**Screening crystals that contain hafnium by band gap**

Which of 9 crystals that contain hafnium has a band gap of 2.479 eV, within 0.100 eV? Candidates are calculated one at a time, using PBE in GPAW 26.7.0. All crystal structures come from an earlier relaxation with PBEsol.

The mean atomic mass of all candidates is already at hand:

```
candidate           mean atomic mass (u)
MgZrHfPbO6 (I-4)                    59.7
ZrHfGa2P4F2 (Imm2)                  57.1
HfWN2 (P-6)                         97.6
HfTiNbN3 (Imm2)                     60.2
HfSnO4 (Pnc2)                       60.2
Sr2HfSnS6 (P-3m1)                   66.5
Sr2HfTiO6 (Pmm2)                    49.8
Zr3HfO8 (Pmm2)                      48.3
ZrHfSO (P3m1)                       79.4
```

For crystals that contain hafnium, mean atomic mass and band gap tend to move in opposite directions. Earlier results show a higher mean atomic mass mostly paired with a smaller band gap. This steers the choice.

1. The search starts with ZrHfGa2P4F2. The result is 0.000 eV.
2. The value lies below the target. A candidate with a lower mean atomic mass is needed. Zr3HfO8, at 48.3 u, gives 4.159 eV.
3. A straight line through the last two results puts the target at a mean atomic mass of about 51.9 u. Of the remaining candidates, Sr2HfTiO6 comes nearest, at 49.8 u. It gives 2.449 eV.

This is the crystal that was looked for. The search took three runs.